In this example we ask at which pressure the minimum direct gap of W3MoS8 (Imm2) reaches 1.53 eV, within 0.01 eV. We answer the question with calculations using rev-vdW-DF2 in VASP. The available settings are limited to 0, 2, 4 and 8 GPa, and the answer must be sought among these.

The first run, at 4 GPa, gives 1.47 eV. We are below the target, and from one result we cannot yet tell the direction. We therefore calculate at 2 GPa as well, with the result 1.49 eV. Assuming a straight line through the two most recent points, we expect the target at about −2.0 GPa. The run at 0 GPa, the nearest available setting, gives 1.53 eV. This lies within the tolerance, and we stop the search at this point.